Which of the crystals that contain nitrogen has the desired longitudinal speed of sound

This section searches 15 crystals that contain nitrogen for one with a longitudinal speed of sound of 6.2 km/s, to within 0.1 km/s. Candidates are calculated one at a time with PET-MAD-S 1.6 in UPET. The known values of the mean atomic mass for the candidates are collected in the following table.

| candidate | mean atomic mass (u) |
|---|---|
| ZrNb3N4 (C2/m) | 53.2 |
| Al3AsPN (Imm2) | 33.5 |
| ZrHfTi2N4 (Pmm2) | 52.7 |
| Sr2NF (R-3m) | 52.1 |
| Al2In4Sb4PN (P-4m2) | 87.1 |
| SiCN2 (Pmn2_1) | 17.0 |
| Sc3InN4 (R-3m) | 38.2 |
| Ga6AsN5 (P31m) | 46.9 |
| AlCuBrN (I2_12_12_1) | 46.1 |
| Sc3HfN4 (Pm-3m) | 46.2 |
| Zr5SiN6 (C2/m) | 47.4 |
| GaIn4N5 (R-3m) | 59.9 |
| W2MoN3 (P-62c) | 84.3 |
| Hf3Ge3N8 (R3) | 61.8 |
| ZrTaCN (P4/mmm) | 74.5 |

Earlier results for crystals that contain nitrogen indicate that a higher mean atomic mass mostly goes together with a lower longitudinal speed of sound. The choice of candidates was based on this.

1. Starting with Sc3HfN4, the calculated longitudinal speed of sound is 8.3 km/s.
2. The value exceeds the target, and the search therefore moves to a higher mean atomic mass. For Hf3Ge3N8, with a mean atomic mass of 61.8 u, the result is 4.9 km/s.
3. A linear estimate from the two most recent results places the target near a mean atomic mass of 55.8 u. Among the crystals left, ZrNb3N4, with 53.2 u, is closest and yields 6.9 km/s.
4. Since the result lies above the target, the next candidate should have a higher mean atomic mass. This is GaIn4N5, with 59.9 u, and its calculation gives 6.2 km/s.

The search is complete with GaIn4N5, which reaches 6.2 km/s and so meets the target of 6.2 km/s after four runs.